# How the strain along [1-100] under uniaxial stress can be chosen to give GeBiSbTe4 (R3m) a required volume per atom

Here the aim is to adjust the strain along [1-100] under uniaxial stress until the volume per atom of GeBiSbTe4 (R3m) comes within 0.02 Å³ of 30.74 Å³. Each run is a calculation with LDA in SIESTA. The calculations can be carried out only at the following settings: -1.2, 0, +1.2 and +2.4 %.

To begin with, we try -1.2 %, and the result is 30.36 Å³. The value so far is too low. We know that stretching a crystal usually gives it more volume, so the next setting to try is 0 %. It gives 30.49 Å³. A linear estimate from the last two runs places the target near +2.3 %. The closest setting we can use is +2.4 %, and there the result is 30.74 Å³. The value agrees with the target of 30.74 Å³ within the tolerance, which concludes the search after three runs.